Our goal here: a net spin moment per atom of 1.03 μB for Fe2NiSi (F-43m), within 0.01 μB, by choosing the right pressure. All runs are done with PBEsol in VASP. You can pick from 0, 5, 10, 15 and 20 GPa, and no other settings are possible for the runs.

Our starting point is 0 GPa, with a result of 1.12 μB. The first run used the setting at one end of the range, and its result was already too high. That leaves only the settings on one side, so the next run uses 10 GPa, which gives 1.07 μB.

The linear estimate from the last two runs is about 18.0 GPa. At 20 GPa, the nearest available setting, we get 1.03 μB. That is close enough to 1.03 μB, and the search ends after three runs.